At which share of Nb replaced by Zr does the mean nearest-neighbour distance of TaNbN (P31m) come to 2.1608 Å, within 0.0020 Å? Calculations with PBEsol in Quantum ESPRESSO answer the question. The data set contains runs at 0, 33.3, 66.7 and 100 % only.

The first run, at 33.3 %, gives 2.1429 Å. That is too low, and one run does not show which way to go, so a second run follows at 0 %. It gives 2.1396 Å.

The value moves away from the target. We switch direction and run at 100 %, which yields 2.1822 Å. Runs at 33.3 % and 100 % lie on either side of the target. The next run, at 66.7 % between them, returns 2.1608 Å. With this result inside the tolerance, the search is complete.